Adjusting share of In replaced by Hg to reach a target lattice parameter a for In2CS (R3m)

This search looks for the share of In replaced by Hg at which the lattice parameter a of In2CS (R3m) equals 3.793 Å within 0.001 Å. Each run is a PBEsol calculation in VASP 6.6.1. Only the following settings can be used for a run: 0, 7.14, 12.5 and 25 %.

I start at 25 %, which gives 3.783 Å. Because the first run, at the end of the range, gave a value that was too low, I could only move in one direction. I chose 12.5 % and obtained 3.788 Å. Still short of the target, I go further in the same direction, to 0 %, which gives 3.795 Å. The target lies between the results at 0 % and 12.5 %, so I run at 7.14 %, which lies between them. It gives 3.792 Å. This result is close enough to the target of 3.793 Å, and I end the search after four runs.